# Which of the crystals that contain oxygen has the wanted shear modulus

Below, 13 crystals that contain oxygen are examined one at a time until one has a shear modulus within 2 GPa of 44 GPa. Each shear modulus is calculated with SevenNet-l3i5 in SevenNet 0.13.0.

The volume per atom of each candidate is known from earlier calculations and is listed below.

| candidate | volume per atom (Å³) |
|---|---|
| Zn3Sn2O5 (Imm2) | 15.034 |
| YGa2InO6 (R3) | 11.979 |
| LiNbO3 (R-3c) | 11.147 |
| Mg4Zn3O7 (R-3m) | 9.883 |
| InCoO3 (cubic perovskite) | 10.211 |
| PbSbAsO6 (P312) | 14.265 |
| TaNbO4 (Cmmm) | 12.184 |
| Mg3In2O5F2 (I4/mmm) | 13.518 |
| Ba2Bi2Se3O2 (C2/m) | 27.501 |
| ZrHfTiGeO8 (P2) | 12.870 |
| TiMn2SnO6 (R3) | 11.892 |
| Ga3InO6 (R3) | 10.812 |
| HfTeO4 (Cmmm) | 13.708 |

In earlier results for crystals that contain oxygen, the shear modulus was mostly lower when the volume per atom was larger. The next candidate is chosen with this in mind.

The search begins with YGa2InO6, and the result is 61 GPa. The value is too high, which points to a larger volume per atom. The next choice, Zn3Sn2O5 at 15.034 Å³, yields 9 GPa. Drawing a straight line through the last two results, we expect the target near a volume per atom of 12.978 Å³. ZrHfTiGeO8, with 12.870 Å³, is the nearest remaining candidate and gives 45 GPa. So this is the crystal that was looked for, and no further candidates need to be checked.